So here's the problem: for Co2Pt3Si10 (I4/mmm), what pressure gives a mean nearest-neighbour distance of 2.3601 Å, to within 0.0010 Å? We'll work it out with r2SCAN calculations in VASP 6.6.1. We can only run the calculation at a fixed set of settings, namely 0, 1.5, 3, 4.5 and 6 GPa.

At 1.5 GPa, the first calculation comes out at 2.3662 Å. The value so far is too high. We know that pressure usually brings the atoms closer together, so the next setting should lie on the side that corrects this. That points to 3 GPa, which gives 2.3599 Å. So the result falls within the tolerance, and the search is finished after two runs.